For GaIn4Sb5 (Cm), the biaxial strain in the (001) plane is to be found at which the in-plane stress comes to 1.1 GPa, with a tolerance of 0.1 GPa. The runs are done with SevenNet-l3i5 in SevenNet. The runs are restricted to -2.4, -1.2, +1.2 and +2.4 %.

A starting run at -1.2 % yields -0.6 GPa. It is known that more stretching needs more tensile stress. With the current value too low, the search was therefore moved to +1.2 %, which gave 0.6 GPa. The linear estimate from the last two runs is about +2.2 %. At +2.4 %, the closest setting available, 1.2 GPa is obtained. The result lies close enough to the target, and no further runs are needed. In total, three runs were made.